### A target formation energy among crystals that contain strontium

We're looking through 13 crystals that contain strontium for a formation energy of -0.885 eV/atom, with a tolerance of 0.100 eV/atom. The formation energy of each candidate is calculated with SevenNet-l3i5 in SevenNet 0.13.0 as we go. Earlier calculations have the volume per atom for all the candidates, listed below.

```
candidate    structure  volume per atom (Å³)
BaSrLiReO6       F-43m                  13.3
Sr2CdSi2O7     P-42_1m                  15.4
SrTaNO2           P4mm                  13.7
Sr2NiCuP2        P-6m2                  20.5
Sr4Li4Al3Sn       P3m1                  28.3
BaSrZr2O6        I-42m                  14.9
SrLi2Ta2Te7     I4/mmm                  27.7
SrZrPd4Si4        P4mm                  17.6
BaSrHfTiO6        Pmm2                  13.8
SrCaCu2Se4      P4/mmm                  23.2
Sr2ZrHfO6         P4mm                  14.6
Sr4Te3Se         Pm-3m                  36.4
BaSrTi2S6        P-6m2                  22.8
```

Going by earlier results for crystals that contain strontium, those whose volume per atom is larger mostly have a formation energy that is higher. That steers the next pick.

The first candidate is BaSrHfTiO6, and it gives -3.237 eV/atom. The result lies below the target. The next candidate therefore has a larger volume per atom, namely Sr4Li4Al3Sn at 28.3 Å³, and gives -0.183 eV/atom. Drawing a straight line through these two points, the target falls near a volume per atom of 25.0 Å³. Closest among the remaining crystals is SrCaCu2Se4 (23.2 Å³), which gives -0.942 eV/atom. Here we have it: this crystal is the one we wanted.